For HfTiB2 (Pmc2_1), the biaxial strain in the (001) plane is varied until the volume per atom lies within 0.1 Å³ of 11.5 Å³. The volume per atom at each setting is calculated with PBE in CP2K. Runs are available only at -4.5, -3, -1.5 and 0 %.

A first calculation at 0 % yields 11.9 Å³. The result so far is too high. Since stretching a crystal usually gives it more volume, the next run uses -1.5 %, which gives 11.6 Å³. The search is complete after two runs, since this value is within the tolerance.